Finding the biaxial strain in the (10-10) plane that gives SiO2 (P6_3/mmc) a chosen strain normal to the plane

At which biaxial strain in the (10-10) plane does the strain normal to the plane of SiO2 (P6_3/mmc) reach 1.5 %, within 0.2 %? This section answers the question with r2SCAN calculations in VASP 6.6.1. Keep in mind that the settings are fixed in advance. Only -1.6, -0.8, +0.8 and +1.6 % can be used.

We start at −0.8 %. This gives 0.8 %. At this point the value is too low. It is known that a crystal that is stretched in a plane usually gets thinner across it, so the search moves to −1.6 %. The result there is 1.6 %. With this result close enough to 1.5 %, the search ends after two runs.